Finding a crystal with the wanted density of states near the Fermi level among crystals that contain titanium

Goal: find which of 12 crystals that contain titanium comes to a density of states near the Fermi level of 0.86 states/eV per atom, within 0.03 states/eV per atom. I ran PBE in VASP, one candidate after another.

I collected the mean nearest-neighbour distance of the candidates from earlier calculations in this table:

| candidate | structure | mean nearest-neighbour distance (Å) |
|---|---|---|
| BaHfTi2O6 | P4/mmm | 2.088 |
| TiCu2Pt | F-43m | 2.635 |
| Hf2Ti2NbC5 | R3m | 2.229 |
| Ti4MoCN4 | R3m | 2.121 |
| Ti2Ni3PtSi2 | Pm | 2.447 |
| HfTiSi2 | Pmmn | 2.622 |
| TiVMnCo | P4mm | 2.509 |
| Ti2V2WMo | C2/m | 2.694 |
| Ti2Al2RhRu3 | P4/mmm | 2.600 |
| ZrTiTa2Si4 | Pmm2 | 2.634 |
| HfTi3N4 | Pm-3m | 2.170 |
| Sc2TiAgN4 | P-6m2 | 2.065 |

Among crystals that contain titanium, a larger mean nearest-neighbour distance has mostly gone with a higher density of states near the Fermi level in earlier results, so I let that guide which candidate to try.

First candidate: HfTiSi2, with 0.46 states/eV per atom.

Since the result is below the target, I picked TiCu2Pt, with a larger mean nearest-neighbour distance of 2.635 Å. Its result is 0.87 states/eV per atom.

This is the crystal I was looking for, so the search ends here.